A search for a wanted band gap among crystals that contain gallium

The question is which of 13 crystals that contain gallium has a band gap of 0.317 eV, within 0.070 eV. The band gap is calculated for one candidate at a time, with vdW-DF3-opt1 in Quantum ESPRESSO. The table below lists the mean atomic mass of each candidate. These values are already known.

```json
[
  {"candidate": "GaIn6Sb7", "structure": "R3", "mean atomic mass (u)": 115},
  {"candidate": "AgGaS2", "structure": "P3m1", "mean atomic mass (u)": 60},
  {"candidate": "GaAlP2", "structure": "I-42d", "mean atomic mass (u)": 40},
  {"candidate": "Al2GaAg3Se6", "structure": "C2", "mean atomic mass (u)": 77},
  {"candidate": "GaSe", "structure": "R3m", "mean atomic mass (u)": 74},
  {"candidate": "AlGaIn2O6", "structure": "P-6m2", "mean atomic mass (u)": 42},
  {"candidate": "GaN", "structure": "rock salt", "mean atomic mass (u)": 42},
  {"candidate": "GaInSbAs", "structure": "Pmc2_1", "mean atomic mass (u)": 95},
  {"candidate": "AlGa3Bi3N", "structure": "Pmm2", "mean atomic mass (u)": 110},
  {"candidate": "GaN", "structure": "P4_2/mnm", "mean atomic mass (u)": 42},
  {"candidate": "GaCu7", "structure": "Fm-3m", "mean atomic mass (u)": 64},
  {"candidate": "GaAlAs2", "structure": "I-42d", "mean atomic mass (u)": 62},
  {"candidate": "AgGaS2", "structure": "R3m", "mean atomic mass (u)": 60}
]
```

We use a rule from earlier results for crystals that contain gallium. In these crystals, the band gap mostly falls as the mean atomic mass rises. So a higher mean atomic mass points to a smaller band gap.

We start with AlGaIn2O6. The calculation gives 1.757 eV.

The value is too high. We therefore choose a crystal with a higher mean atomic mass. That crystal is GaInSbAs, with 95 u. It gives 0.000 eV.

The last two results define a straight line. That line reaches the target at a mean atomic mass of about 85 u. Of the candidates left, Al2GaAg3Se6 is nearest (77 u). It yields 0.301 eV.

This is within the tolerance of the target. This crystal is the one we were looking for.